Among 9 films that contain sulfur, we seek one with an electron affinity of 4.16 eV, allowing a deviation of 0.06 eV. Each candidate is calculated separately with PBE+D4, using CP2K. The calculations start from crystal structures that had previously been relaxed with PBE. Earlier calculations supply the band gap of the candidates, and the table below gathers these values.

| candidate | crystal structure | film | band gap (eV) |
|---|---|---|---|
| CsRbGa2S4(100) | C2 | 17.7 Å | 2.47 |
| CuInS2(110) | I-42d | 3.9 Å | 1.35 |
| MgHg2SeS2(11-20) | P3m1 | 4.3 Å | 2.14 |
| Cd5Te2S3(100) | I-4m2 | 4.4 Å | 1.48 |
| Hg2SeS(11-20) | P3m1 | 4.3 Å | 1.50 |
| ZnCdHg2S4(010) | Cm | 4.1 Å | 1.73 |
| Zn5Se3S2(100) | I-4m2 | 6.0 Å | 2.04 |
| BaS2(010) | C2/c | 9.6 Å | 1.69 |
| Al2CS(11-20) | R-3m | 9.6 Å | 0.17 |

For films that contain sulfur, earlier results show that the band gap and the electron affinity mostly move in opposite directions, with a larger band gap usually meaning a smaller electron affinity. This pattern guided which candidates were tried. The first candidate is MgHg2SeS2(11-20), which gives 3.87 eV. The result is too low. A crystal with a smaller band gap is chosen next, namely Zn5Se3S2(100), with 2.04 eV, and the calculation gives 3.60 eV. With Zn5Se3S2(100), the result moved the wrong way despite the rule of thumb, so other factors besides the band gap play a part. The search is continued. Since the value lies below the target, the search moves to a smaller band gap and takes Hg2SeS(11-20) (1.50 eV), which yields 4.15 eV. With this the search ended, since this crystal meets the target of 4.16 eV, after three runs in total.